### Search for the strain along [001] under uniaxial stress at which Si2GeN4 (P2_1/m) reaches a set effective hole mass

The question is at which strain along [001] under uniaxial stress the effective hole mass of Si2GeN4 (P2_1/m) reaches 2.070 mₑ, within 0.005 mₑ. I answer it with GFN1-xTB calculations in tblite 0.8.0. My calculations are restricted to the settings -0.5, 0, +0.5 and +1 %, so I cannot evaluate any value in between.

I begin with a run at −0.5 % and obtain 2.043 mₑ.

The first run, at the extreme end of the available settings, gave a result that was too low, so only the settings on one side of it remain. I continue with +0.5 %, which gives 2.104 mₑ.

From a straight line through the last two results, I expect the target near −0.06 %. At 0 %, the nearest setting I can use, the result is 2.071 mₑ.

The result lies within the tolerance. I end the search after three runs.